### Matching a set band gap for AlBSbP (P3m1) by varying the strain along [0001] under uniaxial stress

This entry records a search for the strain along [0001] under uniaxial stress that brings the band gap of AlBSbP (P3m1) to 0.55 eV, with a tolerance of 0.01 eV. Each run uses PBEsol in VASP. Calculations are available only at 0, +0.8, +1.6 and +2.4 %.

A first run at +2.4 % yields 0.46 eV. A value below the target from the first run, taken at an end of the range, leaves only one direction open. Next in that direction is +0.8 %, with a result of 0.55 eV. As this is within the tolerance around the target, the search ends.